# Solution: the strain along [010] under uniaxial stress needed for a given maximum atomic spin moment of MnNi (Amm2)

At which strain along [010] under uniaxial stress does the maximum atomic spin moment of MnNi (Amm2) reach 2.46 μB, within 0.01 μB? Calculations with optB88-vdW in VASP answer this. Keep in mind that the crystal can be computed at 0, +1, +2 and +3 % only.

At 0 %, the first calculation gives 2.31 μB.
Next comes +2 %, which gives 2.41 μB. It is chosen because the first run, made at the extreme setting, gave a value that was too low, so only settings on the opposite side are left to try.
The linear estimate from the last two runs is about +3.0 %. The closest setting we can use is +3 %, and there the result is 2.47 μB.
That result is close enough to 2.46 μB, and the search stops after three runs.